Here the density of Fe2S3 (R-3c) should come out at 4.96 g/cm³, within 0.01 g/cm³. The unknown is the strain along [0001] under uniaxial stress. We search for it with PBE runs in SIESTA. Calculations can be run at -3, -1.5, 0, +1.5 and +3 %, and at no other setting.

The first run is at +3 %. It gives 4.93 g/cm³. The result so far is too low. Physics gives a guide here: stretching a crystal usually lowers its density. Following it, we choose +1.5 % and obtain 4.96 g/cm³. This is within the tolerance, so the search ends.